**A crystal with the wanted volume per atom among crystals of space group R-3c**

I looked for a volume per atom of 15.5 Å³, within 0.8 Å³, among 15 crystals of space group R-3c. Each candidate was calculated in turn, using PBE in VASP 6.6.1.

These are the known mean atomic masses of the candidates:

| candidate | mean atomic mass (u) |
|---|---|
| Bi3P2 | 137.8 |
| Al4Ni | 33.3 |
| Pb3Se | 175.1 |
| Sc3Si2 | 38.2 |
| Ta3I2 | 159.3 |
| Sb2Se3 | 96.1 |
| MgSiSe3 | 57.9 |
| Ca2Sb3 | 89.1 |
| Mg2Si3 | 26.6 |
| SnH3 | 30.4 |
| Be2S3 | 22.8 |
| Zr3S2 | 67.6 |
| Ba3S2 | 95.2 |
| Nb3Br2 | 87.7 |
| Ga2Si3 | 44.7 |

Earlier results for crystals of space group R-3c show that those with a higher mean atomic mass mostly have a larger volume per atom. I used that to pick the next candidate.

The first run was for Ta3I2. It gave a volume per atom of 23.7 Å³. Too high. Next was Sb2Se3, with a lower mean atomic mass of 96.1 u. The result was 31.2 Å³. The rule of thumb failed for Sb2Se3. Its result moved away from the target, so mean atomic mass doesn't decide everything. The search went on. Be2S3 follows, chosen for its lower mean atomic mass of 22.8 u. Result: 14.1 Å³. A straight line through the last two results puts the target at a mean atomic mass of about 28.8 u. Of those left, SnH3 comes nearest, at 30.4 u. It gave 15.5 Å³. This one fits, so I stopped here.